Calculations with PET-OMAD-S in UPET are used to find the pressure at which the maximum zone-centre phonon frequency without LO shift of C (diamond) equals 1291.29 cm⁻¹ to within 2.00 cm⁻¹. Only the settings 0, 3, 6, 9 and 12 GPa were available for the runs.

The first run, at 0 GPa, gives 1271.53 cm⁻¹.

Because the opening run already used the outermost setting and came out too low, the search could move in one direction only. The next run used 6 GPa, with the result 1291.27 cm⁻¹.

With this value inside the tolerance, the search is complete after two runs.